Among 16 crystals that contain gallium, we want one whose Young's modulus comes to 165 GPa, within 6 GPa. The calculations use SevenNet-l3i5 in SevenNet 0.13.0, one candidate at a time. From earlier calculations we already know the formation energy of each candidate. Here they are:

| candidate | structure | formation energy (eV/atom) |
|---|---|---|
| GaAlAs2 | P-4m2 | -0.43 |
| AlGa2InSb4 | Cm | -0.14 |
| Ga3InSb4 | P-43m | -0.13 |
| Al3GaTe3Se | Immm | -0.24 |
| Al3GaIn4S12 | R3 | -0.68 |
| Ga2InSb3 | Cmc2_1 | -0.13 |
| YGa2InO6 | R3 | -2.14 |
| GaNi2Bi | Pmc2_1 | -0.10 |
| AlGaInP3 | Imm2 | -0.42 |
| YSc2Ga2N5 | I-4m2 | -1.10 |
| Ga4In2SbAs4P | Pm | -0.27 |
| Ga3In2N5 | R3m | -0.21 |
| GaInN2 | P3m1 | -0.16 |
| YAl2GaN4 | P2/m | -0.92 |
| Zn2Al2GaInO8 | C2/m | -2.10 |
| GaIn5Sb5P | Cm | -0.13 |

Here is a helpful pattern from earlier results: among crystals that contain gallium, the Young's modulus mostly falls as the formation energy rises. So we let the formation energy guide our choice.

For Al3GaIn4S12, the first one we try, the Young's modulus is 64 GPa.

Since the result is too low, the next candidate should have a lower formation energy. We take YGa2InO6 (-2.14 eV/atom) and get 162 GPa.

This crystal meets the target of 165 GPa, so no more candidates need to be checked. In total the search took two runs.